For InAg3 (Cu3Au type), we search for the biaxial strain in the (001) plane that yields a mean nearest-neighbour distance of 2.8678 Å within 0.0020 Å, running PBEsol+D3(BJ) calculations in GPAW 26.7.0. We restrict the runs to -1.5, -1, -0.5 and 0 %, and no intermediate settings are computed.

Starting at 0 %, we find 2.8810 Å. The search now has a value that is too high. Because stretching a crystal usually moves its atoms apart, it turns to -1 %, and this run produces 2.8523 Å. The two most recent runs define a straight line that meets the target at about -0.46 %. The run at -0.5 %, the nearest available setting, gives 2.8667 Å. With this result inside the tolerance, the search concludes.

The table below lists every run described above, in the order in which it was made.

```
strain (%)  mean nearest-neighbour distance (Å)
0                                        2.8810
-1                                       2.8523
-0.5                                     2.8667
```